I looked for the biaxial strain in the (001) plane at which the mean nearest-neighbour distance of InSb (zinc blende) hits 2.817 Å (tolerance 0.003 Å), using LDA in CP2K. Runs are only available at -1.5, 0, +1.5 and +3 %.

Starting at 0 %: 2.799 Å. The value is too low, and since stretching a crystal usually moves its atoms apart, the next run uses +1.5 %. It gives 2.811 Å. That moved the right way but too little. At +3 % I get 2.825 Å. Neither +1.5 % nor +3 % gets within the tolerance of the target, although 2.817 Å lies between their results and no setting exists between them. +1.5 % is closest with 2.811 Å, and interpolating between the two gives about +2.1 %.